Using PBE in VASP 6.6.1, we look for the biaxial strain in the (001) plane at which MgVPCl (P4/mmm) reaches a density of 3.36 g/cm³, allowing 0.01 g/cm³ either way. Only a fixed set of settings is available for runs, namely -2.25, -1.5, -0.75 and 0 %.

Our first run is at 0 %, with a result of 3.32 g/cm³. Given that stretching a crystal usually lowers its density, and with the last value too low, the search moves on to -0.75 %. That run gives 3.36 g/cm³. This is close enough to the target of 3.36 g/cm³, which ends the search after two runs.